# Finding a chosen band gap in one of the crystals that contain boron

Which of 14 crystals that contain boron has a band gap of 1.60 eV, within 0.30 eV? The band gap is calculated for one candidate at a time, with PBE0@PBE in GPAW. Structures come from an earlier relaxation with PBEsol. The table lists the mean atomic mass of all candidates, known beforehand.

| candidate | structure | mean atomic mass (u) |
|---|---|---|
| GaIn2BP4 | Pm | 54.3 |
| BN | zinc blende | 12.4 |
| B2CS | R3m | 16.4 |
| AlGaB2N4 | Cm | 21.8 |
| InBN2 | Pmn2_1 | 38.4 |
| BPO4 | C2 | 17.6 |
| AlGa2BN4 | P-42m | 29.2 |
| AlB2BiO6 | C2 | 35.4 |
| NbBO4 | I4_1/amd | 28.0 |
| BPO4 | P1 | 17.6 |
| BAsO4 | I-4 | 25.0 |
| BP | wurtzite | 20.9 |
| Al2BSbAs2 | I-4m2 | 56.1 |
| BNO4 | I-4 | 14.8 |

Guide for this search: among crystals that contain boron, those with a higher mean atomic mass mostly have a smaller band gap. This comes from earlier results.

Candidate 1 is BAsO4. The calculated band gap is 7.13 eV.

That is too high. Next comes a crystal with a higher mean atomic mass: GaIn2BP4, at 54.3 u. It gives 1.62 eV.

The target was 1.60 eV. This crystal meets it. No further candidates are needed.